For HfGe2 (Cmcm), I searched for the share of Ge replaced by Bi that gives a density of states near the Fermi level of 0.46 states/eV per atom within 0.01 states/eV per atom, using PBEsol in GPAW. Only 0, 5, 12.5 and 25 % can be run, and nothing in between.

At 0 % the result is 0.28 states/eV per atom.

Result of the first run is too low, and it was taken at the outermost setting. The search therefore continues on the only side left, with 12.5 %, giving 0.38 states/eV per atom.

A straight line through the last two runs hits the target at about 22.5 %. The nearest available setting is 25 %, which gives 0.46 states/eV per atom.

That is within the tolerance of the target, so the search stops here after three runs.